**Screening of zirconium vacancies for a given defect formation energy**

Calculations with PBEsol in Quantum ESPRESSO are used to find which of 12 zirconium vacancies has a defect formation energy of 15.84 eV to within 0.60 eV, treating one candidate at a time.

Values of the outward shift of the neighbours from earlier calculations are available for all candidates and are collected below.

| candidate | crystal structure | defect | mean outward shift of neighbours (Å) |
|---|---|---|---|
| ZrNbC2 | R-3m | Zr vacancy, cell of 27 atoms | 0.1 |
| Zr2InC | P6_3/mmc | Zr vacancy, cell of 31 atoms | 0.1 |
| ZrTiNbN3 | Imm2 | Zr vacancy, cell of 29 atoms | 0.0 |
| ZrHf2CN2 | P3m1 | Zr vacancy, cell of 23 atoms | 0.1 |
| Ba2ZrTiO6 | Fm-3m | Zr vacancy, cell of 39 atoms | 0.1 |
| Zr3HfO8 | I-42m | Zr vacancy (site 1 of 2), cell of 23 atoms | 0.2 |
| Zr2Hf2CN3 | P-3m1 | Zr vacancy, cell of 31 atoms | 0.1 |
| Zr3N2 | R-3c | Zr vacancy, cell of 29 atoms | 0.1 |
| ZrN | rock salt | Zr vacancy, cell of 53 atoms | 0.1 |
| ZrTiN2 | R-3m | Zr vacancy, cell of 27 atoms | 0.0 |
| ZrRuP | P-62m | Zr vacancy, cell of 26 atoms | 0.0 |
| Zr2HfTiO8 | I-4 | Zr vacancy (4-fold site), cell of 23 atoms | 0.3 |

Earlier results for zirconium vacancies show that those with a larger outward shift of the neighbours mostly have a higher defect formation energy. This guides the choice of candidates.

The first crystal taken up is the Zr vacancy in Zr3N2, and its defect formation energy is found to be 1.73 eV. This is below the target, so a crystal with a larger outward shift of the neighbours is taken next. The choice is the Zr vacancy in Zr2HfTiO8, whose outward shift of the neighbours is 0.3 Å, and it gives 15.36 eV. This lies within the tolerance, and the crystal is accordingly the one being looked for.